This section finds the strain along [0001] under uniaxial stress at which BN (wurtzite) has an electronic permittivity of 4.52, within 0.01. The runs use r2SCAN in the unnamed code. The available runs are limited to -3, -1.5, 0, +1.5 and +3 %.

Starting at 0 %, the value is 4.46. This lies below the target. To find the direction, a second run is made at -3 %. The result is 4.43.

The value moved away from the target. So the next run is at +3 %, on the other side. It gives 4.52. With this, the target is reached. Three runs were needed in total.